We are looking among 9 crystals of two elements for one with a volume per atom of 15.21 Å³, to within 0.20 Å³. Each candidate is calculated separately with PBE+D3 in ABINIT.

We have the mean atomic mass for all candidates in hand. Here it is.

| candidate | structure | mean atomic mass (u) |
|---|---|---|
| PdTe | NiAs type | 117.01 |
| PtMo | WC type | 145.52 |
| TiSi | Cmmm | 37.98 |
| SnO2 | P4_2/mnm | 50.24 |
| PdPt | R-3m | 150.75 |
| AgAu | P4/mmm | 152.42 |
| NbRh | P4/mmm | 97.91 |
| ZrB2 | P6/mmm | 37.61 |
| AlRu | CsCl type | 64.03 |

To pick candidates we lean on earlier results for crystals of two elements: those with a higher mean atomic mass mostly have a larger volume per atom. For ZrB2, the first candidate, the volume per atom is 10.08 Å³. Below target, so we go to PdTe, whose mean atomic mass is higher at 117.01 u. Result: 21.57 Å³. Drawing a straight line through the last two points, we expect the target near a mean atomic mass of 73.06 u. So we take AlRu (64.03 u) and get 13.14 Å³. To bring the value up we choose a higher mean atomic mass: NbRh has 97.91 u and gives 15.34 Å³. The result lies within the tolerance, so this crystal is the one we wanted.